To find the biaxial strain in the (0001) plane at which the basal-plane lattice thermal conductivity at 300 K of SiO2 (P3_221) comes to 5.2 W/(m K), give or take 0.1 W/(m K), I did a series of PBEsol runs in the unnamed plane-wave code. Runs are possible at -2, -1, 0, +1 and +2 % and at no other settings.

I began with 0 % and got 4.1 W/(m K). Since the result is too low and I could not yet tell which way to move, I tried +1 %: 3.5 W/(m K). From a linear estimate over the last two runs, the target should be near -1.8 %. The nearest setting I can use is -2 %: 5.2 W/(m K). That is close enough to 5.2 W/(m K), so I ended the search here.